**Choosing the pressure that gives Al2O3 (R-3c) a wanted density**

We look for the pressure at which Al2O3 (R-3c) has a density of 4.04 g/cm³. A deviation of up to 0.01 g/cm³ is accepted. The calculations use PBEsol in VASP. The only settings that can be computed are 0, 3, 6, 9 and 12 GPa.

The first setting tried is 0 GPa. The calculation gives 3.95 g/cm³. The last value was too low. It is known that pressure raises the density. We therefore try 6 GPa. With this setting the result is 4.05 g/cm³.

The result lies within the tolerance. The search took two runs in total. If we interpolate between the runs, exactly 4.04 g/cm³ corresponds to about 5.40 GPa.